Our aim is a band gap of 3.11 eV for Ga2SiO5 (Pnnm), within 0.01 eV, by choosing the biaxial strain in the (010) plane. We find the right setting through PBE calculations done with Quantum ESPRESSO 7.5. For this question, results are available only for -0.5, 0, +0.5 and +1 %.

At 0 %, the first calculation yields 3.22 eV.
This is too high, and a single run does not tell us which way to go, so we make a second run at +1 %. It gives 3.11 eV.
That lies close enough to the target of 3.11 eV, and the search is complete after two runs.